Which of 13 films that contain lithium has an ionisation energy of 5.37 eV, within 0.10 eV? We calculate ionisation energy for one candidate at a time, at the PBEsol level with Quantum ESPRESSO. The table below lists the band gap of each candidate, known from earlier calculations.

\begin{tabular}{lrrr}
\hline
candidate & crystal structure & film & band gap (eV) \\
\hline
RbNaLi2O2(100) & Pmn2\_1 & 3.4 Å & 1.589 \\
LiYSi(10-10) & P-62m & 6.0 Å & 0.304 \\
LiAlO2(001) & P4\_12\_12 & 14.1 Å & 3.892 \\
LiYS2(11-20) & R-3m & 7.7 Å & 2.129 \\
Rb2LiRhCl6(10-10) & P-3m1 & 11.9 Å & 1.677 \\
Li2Ag2BrCl3(11-20) & R3m & 5.7 Å & 2.518 \\
LiBO2(010) & P2\_1/c & 8.7 Å & 5.279 \\
Li2Ga2SeS3(11-20) & – & 8 Å, Se at the surface & 1.938 \\
Li2S(110) & antifluorite & 16.0 Å & 3.385 \\
Li5AlO4(010) & Pmmn & 6.4 Å & 3.171 \\
Li2O(311) & antifluorite & 18.0 Å & 2.755 \\
LiScO2(001) & P4\_12\_12 & 9.9 Å & 3.456 \\
LiLa2TaO6(010) & P2\_1/c & 5.8 Å & 3.362 \\
\hline
\end{tabular}

For films that contain lithium, earlier results show that a larger band gap mostly goes with a higher ionisation energy. This trend guides the choice of the next candidate.

Starting with RbNaLi2O2(100) yields 2.89 eV.

A larger band gap is needed, and LiAlO2(001) (3.892 eV) is calculated next, returning 6.35 eV.

A straight line through the last two results puts the target at a band gap of about 3.240 eV. Closest among those left is Li5AlO4(010) (3.171 eV), which gives 4.87 eV.

From a straight line through the two latest points, the target lies near a band gap of 3.415 eV. We calculate Li2S(110), at 3.385 eV, and obtain 5.40 eV.

The result matches the target of 5.37 eV, so this crystal is the one sought.